**The biaxial strain in the (001) plane at which ZrHfSi2O8 (I-4m2) reaches a target strain normal to the plane**

For ZrHfSi2O8 (I-4m2), the biaxial strain in the (001) plane is to be found at which the strain normal to the plane comes to 2.28 % ± 0.20 %. Each setting is calculated with optB88-vdW in CP2K. We can perform runs at -3, -1.5, +1.5 and +3 %, but at no other settings.

We begin at −1.5 %, which yields 1.02 %. Because a crystal that is stretched in a plane usually gets thinner across it, a result that is too low tells us which side to search next. The protocol takes −3 % and obtains 2.20 %. This value satisfies the tolerance, so the protocol stops at this point.